At what pressure does the density of Cd3HgTe4 (P-43m) come to 6.61 g/cm³, within a tolerance of 0.05 g/cm³? Calculations with PET-OMAD-S in UPET 0.3.1 are used to find out. Calculations for this entry are available only at 0, 2, 4 and 8 GPa.

The search begins at 0 GPa, where the result is 6.33 g/cm³. Given that pressure raises the density, a result that is too low calls for a move toward 4 GPa. The run there gives 6.87 g/cm³. Taking a straight line through the previous two runs, the target falls at about 2.1 GPa, and the closest setting that can be used, 2 GPa, produces 6.62 g/cm³. The result lies within the allowed deviation from the target, so the search ends after three runs.

The runs described above are listed in the table below in the order in which they were made.

```
pressure (GPa)  density (g/cm³)
0                          6.33
4                          6.87
2                          6.62
```